# Finding the pressure that gives HfC (rock salt) the wanted lattice parameter a

The question here is at which pressure the lattice parameter a of HfC (rock salt) reaches 4.612 Å, within 0.005 Å. Calculations with PET-MAD-S 1.6 in UPET are used to answer it. Only the settings 0, 4, 8 and 16 GPa can be used for the calculations.

A first run at 0 GPa gives 4.642 Å. With the result too high, the choice of the next setting follows from the fact that pressure usually shortens the lattice parameters. Running 8 GPa gives 4.589 Å. The straight line through the last two points crosses the target at about 4.5 GPa. Running at 4 GPa, the closest available setting, gives 4.614 Å. This is within the tolerance, so the search ends here after three runs.

The table below lists every run described above, in the order in which they were carried out.

| pressure (GPa) | a (Å) |
|---|---|
| 0 | 4.642 |
| 8 | 4.589 |
| 4 | 4.614 |